# Which of the films with (100) faces has the ionisation energy we want?

The search here runs through 13 films with (100) faces, looking for an ionisation energy of 2.870 eV within 0.200 eV. Each candidate is calculated in turn with HSE06@PBE, using GPAW. These values rest on structures that had already been relaxed with a different method, PBEsol.

Earlier calculations already give the band gap of each candidate, as the table shows.

\begin{tabular}{lrrr}
\hline
candidate & crystal structure & film & band gap (eV) \\
\hline
Sr2Li2TeC(100) & Pmn2\_1 & 8.2 Å & 0.649 \\
CdSO4(100) & Pmn2\_1 & 6.5 Å & 4.866 \\
Al3SbAs2(100) & Imm2 & 8.3 Å & 1.672 \\
Ba2CaB2O6(100) & C2/m & 4.2 Å & 3.731 \\
AlGaO3(100) & C2/m & 5.9 Å & 5.005 \\
Sr4As2O(100) & I4/mmm & 9.6 Å & 1.023 \\
Si5Sn(100) & I-4m2 & 7.9 Å, H-capped & 1.500 \\
SnSiO4(100) & P-42\_1m & 6.7 Å & 3.653 \\
ZrSi3O8(100) & Cmmm & 9.1 Å & 3.915 \\
Te8Se(100) & C2 & 14.8 Å & 0.903 \\
HfGeO4(100) & I-4m2 & 5.7 Å & 4.263 \\
ZnCl2(100) & Pna2\_1 & 9.6 Å & 4.764 \\
SiGe4(100) & C2/m & 11.5 Å, H-capped & 1.586 \\
\hline
\end{tabular}

For films with (100) faces, earlier calculations suggest that the ionisation energy is mostly higher when the band gap is larger. The choice of candidates follows that trend.

1. To begin, Al3SbAs2(100) is calculated. Its ionisation energy is 5.562 eV.
2. Too high, then. Next is Sr2Li2TeC(100), whose band gap of 0.649 eV is smaller, and it yields 2.775 eV.

This is the crystal the search was looking for, found after two runs.